Selecting from crystals of four elements by density of states near the Fermi level

The task is to find a crystal with a density of states near the Fermi level of 0.18 states/eV per atom, within 0.01 states/eV per atom, among 8 crystals of four elements. The density of states near the Fermi level of each candidate is computed separately with revPBE+D3(BJ) in Quantum ESPRESSO. The crystal structures were relaxed beforehand with PBE+D3(BJ).

The table lists the known mean atomic mass of every candidate.

| candidate | structure | mean atomic mass (u) |
|---|---|---|
| AuBiPF | P3m1 | 114.0 |
| GeBiSbSe4 | R3m | 102.8 |
| InGeSbSe4 | R3m | 89.3 |
| InB3SbN3 | Pmm2 | 38.9 |
| Sn2TeSeS2 | P3m1 | 84.7 |
| AuSbI2Cl2 | P3m1 | 107.2 |
| AgSbI2Cl2 | P3m1 | 92.4 |
| GaSbTeSe2 | R3m | 95.4 |

The choice is guided by a trend seen in earlier results for crystals of four elements: a higher mean atomic mass mostly comes with a higher density of states near the Fermi level. Start with GeBiSbSe4. The result is 0.39 states/eV per atom. This result is too high. A crystal with a lower mean atomic mass is tried next. That is Sn2TeSeS2, with a mean atomic mass of 84.7 u. It gives 0.24 states/eV per atom. The result exceeds the target. We therefore choose InB3SbN3, whose mean atomic mass is lower (38.9 u), and obtain 0.18 states/eV per atom. Since this agrees with the target 0.18 states/eV per atom, the crystal sought has been found.